### On the thickness of a film with (100) faces required for a given ionisation energy of TiO2 (rutile)

The question considered here is which thickness of a film with (100) faces gives TiO2 (rutile) an ionisation energy of 7.72 eV, to within 0.02 eV. It is answered with PBEsol calculations carried out in GPAW. The set of settings at which calculations were possible is limited to 4.6, 6.9, 9.2 and 11.5 Å.

The first calculation, at 4.6 Å, gives 8.01 eV. A value that is too high at an extreme setting leaves only one direction open. Accordingly, 9.2 Å was examined next, and it gave 7.71 eV. The result is therefore within the tolerance, and the search concludes.